At which thickness of a film with (110) faces does the band gap of SrC2 (I4/mmm) reach 3.257 eV, within 0.020 eV? Calculations with HSE06@PBE in GPAW answer this. r2SCAN provides the relaxed crystal structures that these calculations start from. The available runs use 5.8, 8.7, 11.6 and 14.6 Å, and nothing lies in between.

At 14.6 Å, the first calculation yields 2.932 eV.

The search starts at the end of the available range, but the value there is too low. As a result, every remaining candidate lies on one side, and 11.6 Å comes next. It yields 2.975 eV.

Still not far enough, so the search moves further to 8.7 Å, which gives 3.041 eV.

The value moves toward the target without reaching it. A run further on, at 5.8 Å, returns 3.263 eV.

This lies within the tolerance, so the search stops after four runs.